Calculations with HSE06+D3 in VASP 6.6.1 were used to find the strain along [11-20] under uniaxial stress at which In2Se3 (P-3m1) attains a uniaxial stress of 0.88 GPa, within 0.10 GPa. The settings available for the runs are limited to -1.6, -0.8, +0.8 and +1.6 %.

At −1.6 %, the first calculation yielded −1.39 GPa. Because more stretching needs more tensile stress, a value that is too low indicates on which side the next setting should lie. Accordingly, −0.8 % was tried, with a result of −0.69 GPa. According to a straight line through the two latest results, the target lies at about +0.99 %. At +0.8 %, the nearest possible setting, 0.63 GPa was obtained. Since the last step approached the target without reaching it, the setting was moved further, to +1.6 %, yielding 1.24 GPa. No setting was found to meet the target. Results for +0.8 % and +1.6 %, which are adjacent among the available settings, enclose 0.88 GPa, yet both lie outside the tolerance. Linear interpolation places the target near +1.13 %. The closest result, 0.63 GPa, was obtained for +0.8 %.

A complete list of the runs, arranged in order of execution, is given in the following table.

| strain (%) | uniaxial stress (GPa) |
|---|---|
| −1.6 | −1.39 |
| −0.8 | −0.69 |
| 0.8 | 0.63 |
| 1.6 | 1.24 |